Using vdW-DF-cx in SIESTA, we look for the strain along [010] under uniaxial stress at which Mg2Zn3CdO6 (Cm) reaches a band gap of 1.343 eV, allowing 0.007 eV either way. We relaxed the structures with PBEsol first and then ran the calculations on them. The available settings are -3, -1.5, 0, +1.5 and +3 %, and no others can be run.

Starting at 0 %, we get 1.284 eV. That falls short of the target. To see which way to go we need a second run, at -1.5 %, and it gives 1.249 eV. Drawing a straight line through the last two results puts the target near +2.5 %. We run the closest setting, +3 %, and get 1.344 eV. This is close enough to the target of 1.343 eV, which ends the search after three runs.

Below is the complete run log for this search, in the order the runs were made.

<table>
<tr><th>strain (%)</th><th>band gap (eV)</th></tr>
<tr><td>0</td><td>1.284</td></tr>
<tr><td>-1.5</td><td>1.249</td></tr>
<tr><td>3</td><td>1.344</td></tr>
</table>